The aim is to find the biaxial strain in the (11-20) plane at which GaIn3O6 (R3) has a minimum direct gap of 1.19 eV, within 0.02 eV. Each run is a PBEsol calculation in the unnamed plane-wave code. Only the settings -2.4, -1.2, 0, +1.2 and +2.4 % are available for runs.

The first run, at −1.2 %, gives 1.50 eV. Since one run cannot show the direction, and the value is above the target, the next run is at +1.2 %. It yields 1.32 eV. A straight line through the last two runs reaches the target at about +2.9 %. The nearest available setting is +2.4 %, which gives 1.19 eV. This matches the target within tolerance. Three runs in total.